# Finding a crystal with a target elastic constant C13 among crystals of space group P-6m2 that contain nitrogen

The task is to find which of 15 crystals of space group P-6m2 that contain nitrogen has an elastic constant C13 of 171 GPa, within 3 GPa. The elastic constant C13 is calculated for one candidate at a time with PBEsol in the unnamed plane-wave code.

Earlier calculations give the formation energy of each candidate, listed in the table below.

```
candidate	formation energy (eV/atom)
Ta3Nb2N5	-1.333
VMo3N4	-0.731
WMo7N8	-0.583
HfNb3N4	-1.436
Nb4AlSiN2	-0.819
Ta2Nb2VN5	-1.305
HfNb2VN4	-1.368
TiMo3N4	-0.882
HfNb5N6	-1.395
TiMo2CN2	-0.907
TaMo2CN2	-0.733
Mo2AsN	-0.261
TaNb3N4	-1.303
Ta3W2N5	-0.892
CrMo3N4	-0.594
```

The search is guided by a trend seen in earlier results for crystals of space group P-6m2 that contain nitrogen. Those with a higher formation energy mostly also have a higher elastic constant C13.

First up is Ta3W2N5, with a result of 236 GPa. Too high, so we choose a lower formation energy. The next candidate is HfNb5N6 (−1.395 eV/atom), which gives 170 GPa. Its result is within the tolerance, so the search stops here with this crystal as the answer.